Search over biaxial strain in the (110) plane for a wanted mean nearest-neighbour distance in TiSiC2 (P-4m2)

Search over biaxial strain in the (110) plane for TiSiC2 (P-4m2), target mean nearest-neighbour distance 1.9339 Å within 0.0009 Å, using rSCAN in VASP. Only -2, -1, 0, +1 and +2 % are available as settings.

Start at 0 %, giving 1.9390 Å. Stretching a crystal usually moves its atoms apart. With the value too high, this points to -2 %, which gives 1.9297 Å. A straight line through the last two runs reaches the target near -1.1 %. The nearest available setting is -1 %, which gives 1.9342 Å. That meets the target of 1.9339 Å within tolerance after three runs. Search complete.